## Lattice parameter a of Ni2P (P-62m) as a function of share of P replaced by As

The question addressed here is at which share of P replaced by As the lattice parameter a of Ni2P (P-62m) comes to 5.799 Å, allowing a deviation of 0.010 Å. Calculations with PBEsol, run in VASP 6.6.1, are used to answer it. Because runs are possible only at 0, 33.3, 66.7 and 100 %, any setting outside this list lies beyond what the data set can address.

The initial run is made at 66.7 % and gives 5.946 Å. The value is above the target. Since one run alone does not tell in which direction to go, a second one follows at 100 %, giving 6.044 Å.

That step moved away from the target. The search therefore turns to the other side, and the run at 0 % yields 5.801 Å. This meets the target of 5.799 Å within the tolerance, and the search stopped after three runs in total.